Using GPAW with r2SCAN+D3(BJ), we locate the biaxial strain in the (0001) plane at which SnS2 (CdI2 type) reaches a volume per atom of 22.263 Å³ to within 0.050 Å³. The available settings are limited to -3.6, -2.4, -1.2 and 0 %.

The first run, at 0 %, gives 22.949 Å³.

The current value is too high. Since stretching a crystal usually gives it more volume, the next run uses -1.2 % and gives 22.606 Å³.

A linear estimate from the last two runs places the target near -2.4 %. We run the closest available setting, -2.4 %, and obtain 22.240 Å³.

This lies within the tolerance of the target, and the search ends here.